We look for the pressure that brings the density of SiC (zinc blende) to 3.23 g/cm³, within 0.01 g/cm³, using r2SCAN calculations in VASP. We can compute the crystal only at 0, 2, 4 and 8 GPa.

The first run, at 2 GPa, gives 3.25 g/cm³.

The current value is too high. It is known that pressure raises the density, so the search shifts to 0 GPa and finds 3.23 g/cm³.

That meets the target of 3.23 g/cm³ within the tolerance, so no further runs are needed.